For TaVWN3 (Amm2), the lattice parameter a depends on the pressure. Runs with PBEsol in Quantum ESPRESSO 7.5 are used to find where it equals 2.7842 Å, within 0.0006 Å. Runs are possible at 0, 1.5, 3 and 6 GPa and at no other setting.

The search starts at 0 GPa, where the value is 2.7904 Å. The current value is too high. Since pressure usually shortens the lattice parameters, the setting should move accordingly. The next run uses 1.5 GPa. Its value is 2.7873 Å. A linear estimate from the last two runs puts the target near 3.0 GPa. We run at 3 GPa, the closest available setting, and obtain 2.7843 Å. This value is close enough to the target of 2.7842 Å. No further run is needed.